At which pressure does the volume per atom of O (C2/m) reach 9.29 Å³, within 0.10 Å³? Calculations with PBEsol+D3(BJ) in SIESTA 5.4.2 answer this. Calculations are available only at 0, 1.5, 3, 4.5 and 6 GPa.

At 1.5 GPa, the first run gives 10.41 Å³. The value so far is too high. Since pressure lowers the volume per atom, the next setting is 3 GPa, which gives 9.93 Å³. By a straight line through the last two points the target lies at about 5.0 GPa. The run at 4.5 GPa, nearest to it, gives 9.60 Å³. The last two runs, joined by a straight line, point to about 5.9 GPa. At 6 GPa, the nearest available setting, the value is 9.33 Å³. This meets the target of 9.29 Å³ within the tolerance after four runs.